Matching a target density among crystals of space group Amm2

Calculations with PBE, run in VASP, are made one candidate at a time to find which of 10 crystals of space group Amm2 reaches a density of 12.7 g/cm³, within 0.3 g/cm³. Each candidate is listed here with its mean atomic mass, which needs no new calculation.

| candidate | mean atomic mass (u) |
|---|---|
| ZrTiS3O | 41.88 |
| Cs2PdBiAs | 131.23 |
| Ba2NbBiO6 | 67.25 |
| NaLaSn2O6 | 49.53 |
| Ba2NbSbO6 | 58.53 |
| Fe3Ni2IrB6 | 45.17 |
| Hf3MoN2 | 109.91 |
| ZrNbAu2 | 144.52 |
| Hf3NbO8 | 63.03 |
| Ga4SbP3 | 61.70 |

The choice here is guided by earlier results for crystals of space group Amm2: a higher mean atomic mass mostly comes with a higher density.

First in line is Hf3NbO8, with a calculated value of 9.4 g/cm³. Since the value is too low, we turn to Hf3MoN2, with a higher mean atomic mass of 109.91 u. The result is 12.5 g/cm³. After two runs, the answer is Hf3MoN2, whose value of 12.5 g/cm³ agrees with the target of 12.7 g/cm³.